Selecting a crystal from crystals of space group C2 that contain sulfur by its band gap

A band gap of 2.48 eV, within 0.07 eV, is the target. The 12 candidates are crystals of space group C2 that contain sulfur, and each is calculated individually with HSE06@PBE in GPAW. Before these calculations, all structures were relaxed with PBE.

Each candidate's mean atomic mass is already available. The values are given below.

| candidate | mean atomic mass (u) |
|---|---|
| Ga2Ag2SeS3 | 66.29 |
| CdHg5S6 | 108.98 |
| SiGe3S8 | 41.87 |
| Ge2Se3S | 69.04 |
| Ge6Te3Se2S | 84.05 |
| Ag6TeSCl2 | 87.78 |
| Ge3SeS5 | 50.80 |
| Pb6Te3Se2S | 151.33 |
| ZnHg2S3 | 93.79 |
| K2Hg3Ge2S8 | 72.11 |
| CdHgS2 | 94.28 |
| K6TaNbS16 | 42.56 |

The choice of candidates rests on earlier results for crystals of space group C2 that contain sulfur. In these, the band gap is mostly smaller where the mean atomic mass is higher.

The search starts with CdHg5S6, which gives 2.07 eV.

Since the result is too low, ZnHg2S3 is chosen next for its lower mean atomic mass of 93.79 u. It yields 2.50 eV.

With this result, the target of 2.48 eV is met within the tolerance. The crystal sought has thus been found.